Finding the biaxial strain in the (100) plane that gives Al2GaN3 (I4/mmm) a chosen volume per atom

At which biaxial strain in the (100) plane does the volume per atom of Al2GaN3 (I4/mmm) come to 8.455 Å³, within 0.020 Å³? The following runs with PBEsol in ABINIT 10.8.3 settle this. Runs are limited to -2.25, -1.5, -0.75 and 0 %, and no other setting can be chosen.

A first run at 0 % yields 8.671 Å³. The next run uses -0.75 %. It was chosen because the value so far is too high and because stretching a crystal usually gives it more volume. The result is 8.563 Å³. A linear estimate based on the last two runs points to about -1.50 %. At -1.5 %, the closest setting available, we obtain 8.458 Å³. Since this is close enough to 8.455 Å³, within the tolerance, no further runs are needed. The search took three runs in total.